Finding the biaxial strain in the (001) plane that gives Pt2Ru2Si3Ge (Pm) the right volume per atom

The aim here is to find the biaxial strain in the (001) plane at which the volume per atom of Pt2Ru2Si3Ge (Pm) reaches 14.23 Å³, within 0.05 Å³. Calculations with r2SCAN in VASP provide the answer. Runs are available at -3, -1.5, 0, +1.5 and +3 % and at no other settings.

A first calculation at +3 % yields 15.00 Å³. It is known that stretching a crystal usually gives it more volume. Since the value found so far is too high, the search shifts accordingly to 0 %, where the result is 14.49 Å³.

A linear estimate from the last two runs points to roughly -1.5 %, so the next run uses the nearest available setting, -1.5 %, and yields 14.25 Å³. With 14.25 Å³ at -1.5 %, the target is met, and the search ends after three runs.